## Screening films that contain palladium by density of states near the Fermi level

Which of 15 films that contain palladium has a density of states near the Fermi level of 0.263 states/eV per atom, within 0.020 states/eV per atom? We calculate the density of states near the Fermi level candidate by candidate with r2SCAN in the unnamed code. We take the mean nearest-neighbour distance of each candidate from earlier calculations and collect it in the table below.

```
candidate         crystal structure                     film  mean nearest-neighbour distance (Å)
CuAuPdSn2(11-20)               P3m1                    6.7 Å                                 2.64
Ni4PdSi2Ge(100)                   –   9 Å, Pd at the surface                                 2.30
BaPdSiGe2(100)                 I4mm                    9.0 Å                                 2.68
Ti2PdSi2Ge(010)                   –   9 Å, Pd at the surface                                 2.55
CuPd(10-10)                       –   9 Å, Cu at the surface                                 2.53
Pd2SiGe(010)                 Pmc2_1                   18.8 Å                                 2.45
InNiPdSb(100)                Pmn2_1                    5.5 Å                                 2.54
NiPdGe2(100)                 Pmn2_1                   14.3 Å                                 2.39
ThPd(001)                      Pnma                   14.5 Å                                 2.92
Ba2PdO3(100)                      –  10 Å, Ba at the surface                                 2.20
La3InCu6Pd2(110)                  –   7 Å, Pd at the surface                                 2.71
ScZnPd(100)                    Cmcm                    8.5 Å                                 2.65
Ni4PdSi5(001)                     –  14 Å, Pd at the surface                                 2.28
BaPdAs(11-20)                 P-6m2                    6.5 Å                                 2.74
Al2InPd6Sb3(100)                  –   8 Å, Al at the surface                                 2.64
```

The choice follows a trend seen in earlier results for films that contain palladium. Those with a larger mean nearest-neighbour distance mostly also have a higher density of states near the Fermi level. We begin with Ni4PdSi5(001) and find 0.307 states/eV per atom. The result lies above the target. We move to a smaller mean nearest-neighbour distance and choose Ba2PdO3(100) (2.20 Å), which yields 0.252 states/eV per atom. With its value inside the tolerance around the target of 0.263 states/eV per atom, this crystal completes the search after two runs.